BaSrTi2O6 (I4mm): matching a target uniaxial stress through the strain along [100] under uniaxial stress

We searched for the strain along [100] under uniaxial stress at which BaSrTi2O6 (I4mm) had a uniaxial stress of -4.356 GPa, allowing a deviation of 0.600 GPa. All runs used PBEsol in VASP 6.6.1. We restricted ourselves to -2, -1, +1 and +2 %, because no calculations could be carried out at any other setting.

As a starting point we chose -2 %. The result was -5.700 GPa. At this point the value was too low. We knew that more stretching needs more tensile stress, so we chose +1 % as the next setting, on the side that this pointed to. It gave 2.694 GPa. The runs at -2 % and +1 % bracketed the target. We picked -1 % between them and got -2.832 GPa. The search finished with no match. Between the neighbouring settings -2 % and -1 % the result passed through the target of -4.356 GPa, but neither run came within the tolerance. The closer of the two was -2 %, which gave -5.700 GPa. A straight line through both results reached the target at about -1.5 %.

Here are all of the runs from this walkthrough, listed in the order they were made.

```
strain (%)  uniaxial stress (GPa)
-2                         -5.700
1                           2.694
-1                         -2.832
```